At which biaxial strain in the (010) plane does Li5BrCl4 (Immm) reach a band gap of 5.45 eV, within 0.01 eV? PBEsol calculations in VASP 6.6.1 answer this. Runs can be made at -1.2, 0, +1.2 and +2.4 % only.

At −1.2 %: 5.57 eV. With the extreme setting the value is too high, which leaves settings on one side only. +1.2 % comes next and gives 5.45 eV. This lies within the tolerance. Done after two runs.